At which biaxial strain in the (0001) plane does the basal-plane Drude plasma energy of Os (hcp) reach 8.063 eV, within 0.040 eV? We answer this with PBEsol calculations in ABINIT. Calculations are available only at -1.6, -0.8, 0, +0.8 and +1.6 %.

At +0.8 %, the result is 7.894 eV. This is too low, and one run does not show the direction, so a second run follows at -0.8 %. It gives 8.291 eV. A straight line through the last two runs reaches the target at about +0.12 %. The nearest available setting, 0 %, gives 8.086 eV. This meets the target of 8.063 eV within tolerance, ending the search after three runs.